# Searching crystals that contain indium for a target bulk modulus

The task is to find which of 12 crystals that contain indium has a bulk modulus of 181 GPa, within 6 GPa. The bulk modulus is calculated for one candidate at a time, with SevenNet-0 in SevenNet. The mean nearest-neighbour distance of every candidate is known from earlier calculations. It is listed below.

| candidate | structure | mean nearest-neighbour distance (Å) |
|---|---|---|
| GaIn2As2P | P3m1 | 2.529 |
| ScIn3O6 | R-3 | 2.129 |
| AlGaInN3 | P3m1 | 1.965 |
| In2CdAg5 | I4/mmm | 3.003 |
| GaIn4Sb2As3 | Cm | 2.658 |
| Sc5In2N7 | C2/m | 2.255 |
| KInPt | half-Heusler | 3.007 |
| In6SbAs4P | Cm | 2.652 |
| YInN2 | C2/m | 2.374 |
| AlGaIn2Se6 | Cm | 2.553 |
| TaInSi2O8 | I-4m2 | 1.722 |
| AlIn2As3 | P3m1 | 2.573 |

The candidates are crystals that contain indium. For such crystals that contain indium, earlier results link a larger mean nearest-neighbour distance with a lower bulk modulus in most cases. The choice relies on this link.

The opening candidate is YInN2, with a result of 150 GPa.

Too low. The next pick is Sc5In2N7, whose mean nearest-neighbour distance is smaller, at 2.255 Å. The result is 182 GPa.

It matches the target of 181 GPa. The search stops after two runs.